Search among films that contain titanium for a prescribed density of states near the Fermi level

The search concerns which of 10 films that contain titanium has a density of states near the Fermi level of 0.86 states/eV per atom to within 0.03 states/eV per atom. Candidates are evaluated one by one using PBEsol in VASP. Earlier calculations provide the mean nearest-neighbour distance of every candidate, and these values are collected below.

```json
[
  {"candidate": "TiNbAl6(010)", "crystal structure": "C2/m", "film": "7.6 Å", "mean nearest-neighbour distance (Å)": 2.679},
  {"candidate": "HfTiN(010)", "crystal structure": "Cmmm", "film": "7.5 Å", "mean nearest-neighbour distance (Å)": 2.106},
  {"candidate": "TiW2(0001)", "crystal structure": "CdI2 type", "film": "16.5 Å", "mean nearest-neighbour distance (Å)": 2.638},
  {"candidate": "HfTiSiGe(010)", "crystal structure": "P2_1/m", "film": "3.7 Å", "mean nearest-neighbour distance (Å)": 2.575},
  {"candidate": "TiVCN(110)", "crystal structure": "P4/mmm", "film": "10.4 Å", "mean nearest-neighbour distance (Å)": 2.018},
  {"candidate": "TiGaCo2(110)", "crystal structure": "–", "film": "8 Å, Ga at the surface", "mean nearest-neighbour distance (Å)": 2.434},
  {"candidate": "Ti2ZnPd(110)", "crystal structure": "P4/mmm", "film": "4.5 Å", "mean nearest-neighbour distance (Å)": 2.643},
  {"candidate": "Ti3Al2Ga(100)", "crystal structure": "C2/m", "film": "4.2 Å", "mean nearest-neighbour distance (Å)": 2.681},
  {"candidate": "TiSe(001)", "crystal structure": "Pnma", "film": "12.3 Å", "mean nearest-neighbour distance (Å)": 2.502},
  {"candidate": "HfTi3N2(010)", "crystal structure": "Amm2", "film": "13.9 Å", "mean nearest-neighbour distance (Å)": 2.070}
]
```

In previous results for films that contain titanium, the mean nearest-neighbour distance and the density of states near the Fermi level tend to rise together, so a larger mean nearest-neighbour distance is taken to indicate a higher density of states near the Fermi level when candidates are selected.

For TiSe(001), chosen as the starting candidate, the density of states near the Fermi level is found to be 1.12 states/eV per atom.

The result lies above the target, and the next candidate is therefore TiGaCo2(110), whose mean nearest-neighbour distance is smaller at 2.434 Å. A value of 0.84 states/eV per atom is obtained.

The search ends with TiGaCo2(110), whose value of 0.84 states/eV per atom lies within the tolerance. Two runs were performed in total.